Search over strain along [100] under uniaxial stress for a target mean nearest-neighbour distance of Si5Ge3 (Cm)

The strain along [100] under uniaxial stress is sought at which the mean nearest-neighbour distance of Si5Ge3 (Cm) comes to 2.3639 Å, to within 0.0005 Å. Runs use LDA with GPAW. The answer is limited to the computed settings, which are 0, +1, +2 and +3 %.

A first calculation at 0 % yields 2.3546 Å.

The value so far is too low. Since stretching a crystal usually moves its atoms apart, the next run uses +2 %, which gives 2.3611 Å.

A straight line through the last two runs reaches the target at about +2.9 %. The nearest available setting, +3 %, gives 2.3638 Å.

With this run the target of 2.3639 Å is reached within the tolerance, after three runs in all.